# The strain along [100] under uniaxial stress that brings Al2CuRu (Cmme) to a chosen transverse strain

The transverse strain of Al2CuRu (Cmme) should come to -0.3 %, within 0.1 %. The question is which strain along [100] under uniaxial stress achieves this, and MACE-MPA-0 calculations in MACE 0.3.16 settle it. The calculations could be run only at -2.4, -1.2, +1.2 and +2.4 %.

We start at +2.4 %. The result is -0.5 %. A known effect guides the next step: a crystal that is stretched in one direction usually shrinks across it. The value so far is too low. So the search moves to +1.2 %. That run gives -0.2 %. The value falls within the tolerance. With two runs, the search is complete. Between the runs, an interpolation puts exactly -0.3 % at about +1.60 %.